Among 12 crystals that contain lanthanum, one with a maximum zone-centre phonon frequency without LO shift of 347 cm⁻¹, within 20 cm⁻¹, was sought. Candidates were calculated one after another with MACE-MPA-0 in MACE. The volume per atom of each candidate was known from earlier calculations and is listed below.

| candidate | volume per atom (Å³) |
|---|---|
| La4Se3O3 (P2/m) | 23.156 |
| LaSi6 (P4/nbm) | 18.207 |
| SrLaInO4 (I4mm) | 15.649 |
| La2AlBiO6 (P4/mmm) | 14.204 |
| LaHfNO2 (Pmma) | 14.111 |
| LaAuPb (P6_3mc) | 27.583 |
| LaGeAs (I-4m2) | 24.302 |
| LaGa2BiO6 (R32) | 12.175 |
| La2TiNiS6 (Fm-3m) | 20.277 |
| NaLiLa2Sn4O12 (Pm) | 13.138 |
| La2CoO4 (I4/mmm) | 13.761 |
| LaYRu4As4 (C2/m) | 18.333 |

For crystals that contain lanthanum, earlier results indicated that the maximum zone-centre phonon frequency without LO shift was mostly lower when the volume per atom was larger. Candidates were picked on that basis.

The first candidate was LaHfNO2, with a calculated maximum zone-centre phonon frequency without LO shift of 902 cm⁻¹. Above target, so the search moved to a larger volume per atom: LaGeAs (24.302 Å³) gave 162 cm⁻¹. A linear estimate from the last two results placed the target near a volume per atom of 21.754 Å³. The closest candidate left was La4Se3O3, at 23.156 Å³, which gave 352 cm⁻¹. The match was found here, after three runs.